For SnPb2Se3 (P-3m1), the pressure is varied until the lattice parameter a comes to 4.3061 Å, within 0.0050 Å. The calculations use PBE in the unnamed plane-wave code. Calculations are limited to 0, 1, 2, 3 and 4 GPa.

The search begins at 0 GPa, which gives 4.3596 Å. Value too high. The correction follows from the fact that pressure usually shortens the lattice parameters, so 2 GPa is run next and gives 4.3026 Å. That meets the target of 4.3061 Å. Search complete. For exactly 4.3061 Å, interpolation between the runs gives about 1.88 GPa.